**Screening of crystals that contain niobium by shear modulus**

To identify which of 10 crystals that contain niobium had a shear modulus of 116 GPa within 5 GPa, the candidates were calculated individually with PET-OMAD-S in UPET.

The table below gives the formation energy of every candidate, as known from previous calculations.

```
candidate              formation energy (eV/atom)
TaNbC2 (Cm)                                -0.664
NbRhSi (half-Heusler)                      -0.680
TaNbC2 (Imm2)                              -0.258
Zr2TiNbSi8 (Amm2)                          -0.680
Ta3Nb (Cmmm)                                0.002
HfTa2NbC4 (P2/m)                           -0.790
TaNbN2 (C2)                                -1.294
NbIr6Mo (P-6m2)                            -0.487
TaNb3As2N2 (Cm)                            -0.811
NbSb2 (C2/m)                               -0.325
```

In earlier results for crystals that contain niobium, crystals whose formation energy was higher mostly had a lower shear modulus. Candidates were chosen with this in mind. Ta3Nb was calculated first, and its shear modulus was found to be 23 GPa. The value lay below the target, so the search moved to a lower formation energy. For TaNbC2 (Cm), with -0.664 eV/atom, the calculation gave 147 GPa. By a linear estimate from the two latest results, the target corresponds to a formation energy of about -0.498 eV/atom. The closest remaining candidate, NbIr6Mo at -0.487 eV/atom, yielded 179 GPa. Contrary to the rule of thumb, the calculation for NbIr6Mo led away from the target. The formation energy was therefore not a complete guide. As the value exceeded the target, the next candidate was TaNbC2 (Imm2), whose formation energy was higher at -0.258 eV/atom. The result was 118 GPa. This result identified the crystal that had been sought, after four runs.